At which pressure does MnCdO2 (R-3m) reach a lattice parameter a of 3.1726 Å, within 0.0050 Å? We answer that by running PBE calculations in VASP 6.6.1. Keep in mind that the choices are 0, 5, 10 and 15 GPa. We can't do a run at any other setting.

First try: 0 GPa, which gives 3.2643 Å.

The value so far is too high, and we know that pressure usually shortens the lattice parameters. That points us to 10 GPa, which gives 3.1966 Å.

The linear estimate from the last two runs puts the target at about 13.5 GPa. At 15 GPa, the nearest option, we get 3.1692 Å.

That's within the tolerance of the target, so we can stop here.

All the runs we just went through are collected below, in the order they were made.

```
pressure (GPa)   a (Å)
0               3.2643
10              3.1966
15              3.1692
```